Calculations with PBE in SIESTA 5.4.2 determine the pressure at which the minimum direct gap of HfWO5 (I4mm) comes to 1.55 eV, within 0.01 eV. The available settings are limited to 0, 1.5, 3, 4.5 and 6 GPa.

The search starts at 0 GPa, which gives 1.47 eV.

Run one, at the end of the available range, fell short of the target. This left settings on a single side only. The next choice was 3 GPa, with a result of 1.53 eV.

A straight line through the last two runs reaches the target at about 4.0 GPa. The nearest available setting, 4.5 GPa, gives 1.55 eV.

This lies within the tolerance of the target, so the search ends.